Target: a uniaxial stress of −9.43 GPa for B2AsN (P-4m2), within 1.00 GPa. Setting varied: strain along [110] under uniaxial stress. Each run is calculated with revPBE in Quantum ESPRESSO 7.5. Runs are available only at the following settings: -3, -1.5, +1.5 and +3 %.

The initial run is made at +3 % and gives 9.92 GPa. +1.5 % is chosen next because the value is too high and more stretching needs more tensile stress. The calculation returns 4.95 GPa. A straight line through the last two runs reaches the target at about −2.8 %. The nearest available setting is −3 %, which gives −9.82 GPa. This is within the tolerance of the target, and the search ends after three runs.

The table below lists all runs described above, in the order in which they were made.

```
strain (%)  uniaxial stress (GPa)
3                            9.92
1.5                          4.95
−3                          −9.82
```